# Finding the wanted band gap among crystals of space group Cm

The task is to find, among 15 crystals of space group Cm, one whose band gap is 1.600 eV, within 0.100 eV. I calculate candidates one by one with SCAN in VASP 6.6.1. Before these calculations, PBEsol serves to relax the crystal structures.

Here is the known mean atomic mass of every candidate.

\begin{tabular}{lr}
\hline
candidate & mean atomic mass (u) \\
\hline
GaSbAs2 & 85 \\
Ga3AlN4 & 37 \\
CdSnO3 & 56 \\
MgGa2In2CdO8 & 45 \\
ScIn3B2N6 & 41 \\
AlGa3P2N2 & 41 \\
TiMoCN & 42 \\
Ta5NbN3 & 116 \\
Al5In2Sb5P2 & 74 \\
Al3InSn2O8 & 40 \\
Al4AsP3 & 34 \\
Al3In2P4N & 45 \\
Ba2Sn2Te3Se3 & 113 \\
Cu2GeSe3 & 73 \\
ScAl7N8 & 22 \\
\hline
\end{tabular}

Among crystals of space group Cm, a higher mean atomic mass mostly goes with a smaller band gap, according to earlier results. That guides which candidate I try. For AlGa3P2N2, the first candidate, the band gap comes out at 0.000 eV. The value is too low. Next is ScAl7N8, with a lower mean atomic mass of 22 u, and it gives 4.616 eV. From the last two results, a straight line gives about 34 u for the mean atomic mass. I take Al4AsP3 (34 u), the nearest candidate left, and get 1.776 eV. Going by a straight line through the last two results, the target lies near a mean atomic mass of 35 u. The closest remaining candidate is Ga3AlN4, at 37 u, which gives 2.796 eV. The result for Ga3AlN4 moves away from the target, against the rule of thumb, so the mean atomic mass is not all that counts. Since the result lies above the target, I pick Al3InSn2O8, whose mean atomic mass is higher at 40 u. It gives 1.655 eV. This lies within the tolerance, so the search ends with this crystal after five runs.